The task: find the biaxial strain in the (001) plane at which MgAl3 (Cmmm) has a strain normal to the plane of -1.8 %, give or take 0.3 %. Each trial is a PBEsol calculation run in VASP. Only the settings -3, -1.5, +1.5 and +3 % are open to us, so we work with these.

We start at -1.5 %. The result is 1.3 %. So far the result is too high. Here it helps that a crystal that is stretched in a plane usually gets thinner across it. Following that, we move to +3 %, which gives -3.4 %. The last two runs define a straight line that meets the target at around +1.5 %. At +1.5 %, the closest setting, we get -1.7 %. This meets the target of -1.8 % within the tolerance, which took three runs in all.

All of the runs so far are collected in the following table, listed in the order they were made.

| strain (%) | normal strain (%) |
|---|---|
| -1.5 | 1.3 |
| 3 | -3.4 |
| 1.5 | -1.7 |